Among 16 crystals that contain magnesium, one with a minimum direct gap of 1.2 eV, within 0.1 eV, was sought. Candidates were calculated one after another with PBEsol+D3(BJ) in GPAW 26.7.0. Before these calculations, the structures were relaxed with r2SCAN.

The candidates and their known mean atomic masses are listed below.

| candidate | mean atomic mass (u) |
|---|---|
| MgZn2Te3 (Cm) | 90 |
| NaMgBO3 (C2/c) | 18 |
| Mg2TeSe (I-42d) | 64 |
| MgCdSe2 (P3m1) | 74 |
| SrMg2As2 (P-3m1) | 57 |
| MgBeSe2 (P3m1) | 48 |
| Mg2ZnHgTe3S (Pmm2) | 91 |
| MgZn4S5 (I-4) | 45 |
| MgSe (P4_2/mnm) | 52 |
| MgZnO2 (R-3m) | 30 |
| MgGeO3 (R32) | 29 |
| MgSb2O6 (Cmmm) | 40 |
| MgZnO2 (Pna2_1) | 30 |
| MgSb2O6 (P-42_1m) | 40 |
| NaMgF3 (Pnma) | 21 |
| MgTe (rock salt) | 76 |

The search drew on earlier results for crystals that contain magnesium, in which a higher mean atomic mass mostly coincided with a smaller minimum direct gap. The first calculation, for MgBeSe2, returned 2.5 eV. The result lay above the target. The next candidate, Mg2TeSe, had a higher mean atomic mass (64 u) and gave 2.1 eV. Too high. A higher mean atomic mass was sought, and MgTe, at 76 u, gave 2.1 eV. Above target, so the search moved to a higher mean atomic mass: MgZn2Te3 (90 u) gave 1.2 eV. With this result inside the tolerance, the crystal was identified and no further candidates were examined. The search used four runs.